## Candidates among crystals with the rutile structure that contain oxygen for a specified minimum direct gap

Using r2SCAN in VASP, I calculate the minimum direct gap of one candidate at a time, looking among 9 crystals with the rutile structure that contain oxygen for a value of 1.7 eV within 0.2 eV. Earlier calculations supply the following formation energies for the candidates.

| candidate | formation energy (eV/atom) |
|---|---|
| K2O | −1.1201 |
| Na2O | −1.3370 |
| HfO2 | −3.8923 |
| Cs2O | −1.0538 |
| Li2O | −1.9690 |
| SiO2 | −2.9183 |
| Rb2O | −1.0325 |
| ZrO2 | −3.7410 |
| SnO2 | −1.9021 |

I rely on a trend from earlier results for crystals with the rutile structure that contain oxygen: those whose formation energy is higher mostly have a minimum direct gap that is smaller.

First, Rb2O: 0.6 eV.

Since the value falls short, I move to a lower formation energy and choose Na2O (−1.3370 eV/atom). The result is 1.6 eV.

This is the crystal I was looking for, so the search ends here.